For LaGaO3 (R-3c), we want a maximum zone-centre phonon frequency without LO shift of 679.8 cm⁻¹ (within 5.0 cm⁻¹) and ask which biaxial strain in the (0001) plane gives it. Calculations with r2SCAN in the unnamed code were used to find out. The calculations could be done at 0, +1.2, +2.4 and +3.6 % only.

We started at +1.2 % and got 694.4 cm⁻¹.

This is higher than we want, and we need a second point to see which way to go. At +2.4 % we get 670.2 cm⁻¹.

Neither +1.2 % nor +2.4 % gets within the tolerance of the target, even though 679.8 cm⁻¹ lies between their results and no setting lies between them. The best we have is +2.4 % at 670.2 cm⁻¹. Interpolating linearly gives an estimate of about +1.9 %.